## Finding the biaxial strain in the (0001) plane that sets the in-plane stress of Na2TaNbO6 (R3)

We wish to know the biaxial strain in the (0001) plane at which the in-plane stress of Na2TaNbO6 (R3) comes to 3.126 GPa, give or take 0.600 GPa. Calculations with PBE, carried out in CP2K, will settle the question. Only the settings -2, -1, +1 and +2 % can be computed. Intermediate values are not available.

We begin at +2 % and obtain 5.452 GPa. Our value is too high at this stage. Since more stretching needs more tensile stress, the next setting to try is -1 %, and it gives -2.869 GPa. From a linear estimate, about +1.2 % should hit the target. The closest available setting is +1 %, and its result is 2.841 GPa. We are within the tolerance, so the search is complete.